Calculations with PBE (VASP 6.6.1) are used to find the share of Zn replaced by Mg that brings the band gap of ZnS (zinc blende) to 2.9 eV, within 0.1 eV. Calculations are available only at the following settings: 0, 25, 50, 75 and 100 %.

An initial run at 25 % gives 2.3 eV. The result is below the target. A single run does not indicate the direction, so 75 % is tested next, giving 2.9 eV. The target is met at 75 % with 2.9 eV, after two runs in total.